A step-by-step search among crystals that contain beryllium for a target volume per atom

Our task is to find a crystal. It should have a volume per atom of 9.048 Å³, within 0.600 Å³. The candidates are 15 crystals that contain beryllium, and we calculate them one by one with PET-OMat-S in UPET 0.3.1.

Before starting, look at the mean atomic mass. The table gives it for all candidates.

```
candidate   structure  mean atomic mass (u)
BeCd2HgSe4       Pmm2                 93.79
MnBe12         I4/mmm                 12.54
CsBe4P3        P4/mmm                 32.74
Be12Ni         I4/mmm                 12.83
LiBeBO3           P-1                 12.46
BeSe        NiAs type                 43.99
Be4CdTeS4         R3m                 40.43
Be3Ni          I4/mmm                 21.43
ZnBeTeSe          R3m                 70.24
BeSiP2            R3m                 24.76
BeAl2SiP4       I-42m                 26.87
YNbBe2Si2       P-3m1                 42.67
ZrBeSi       P6_3/mmc                 42.77
TaBe12         I4/mmm                 22.24
ZnBe3Se2S2        R3m                 39.31
```

For crystals that contain beryllium, a higher mean atomic mass mostly goes with a larger volume per atom. Earlier results show this. It helps us pick the next candidate.

Our first choice is BeSiP2. For it we obtain 16.806 Å³. The target is lower than this. We move to a crystal with a lower mean atomic mass. That is LiBeBO3, at 12.46 u. The result is 8.772 Å³. Here we have found the crystal we were looking for. No more candidates need checking.